In this exercise, the share of Hf replaced by Ti is varied until the mean nearest-neighbour distance of HfNiSn (half-Heusler) lies within 0.0040 Å of 2.5854 Å. The mean nearest-neighbour distance is calculated with PBEsol in VASP. Keep in mind that calculations are possible at 0, 25, 50, 75 and 100 % only.

We start at 50 % and obtain 2.5735 Å. This is too low, and a single run does not show which way to go, so a second run is made at 100 %. It gives 2.5411 Å.

Next, a linear estimate from the last two runs gives about 32 %, so the run is made at 25 %. It gives 2.5870 Å. This result lies within the tolerance, and the search ends here.